Finding the pressure at which the density of Ti2SnPbO6 (P4/mmm) is 7.420 g/cm³, within 0.020 g/cm³, took several LDA+U calculations in SIESTA 5.4.2, which I describe below. The settings open to us are 0, 3, 6 and 12 GPa, and no other values can be run.

At 0 GPa, the first calculation came out at 7.211 g/cm³.

Since the value was too low and pressure raises the density, the sensible next step was 6 GPa. It gave 7.418 g/cm³. Since this lies within the tolerance, the search was complete after two runs.